Finding the biaxial strain in the (001) plane that gives Ti2N (I4_1/amd) a chosen strain normal to the plane

At which biaxial strain in the (001) plane does the strain normal to the plane of Ti2N (I4_1/amd) come to -4.40 %, within 0.40 %? This is answered with calculations using GFN1-xTB in tblite. The choice is limited to -3, -1.5, +1.5 and +3 %, because runs were possible only at these settings.

The search begins at -1.5 %, and the result there is 1.98 %. Up to this point the value was too high. It is known that a crystal that is stretched in a plane usually gets thinner across it, so the search moved to +1.5 % and obtained -2.11 %. A linear estimate based on the last two runs points to about +3.2 %. We therefore run at +3 %, the closest available setting, and obtain -4.27 %. The result lies close enough to -4.40 % to count as a match, and the search stopped here.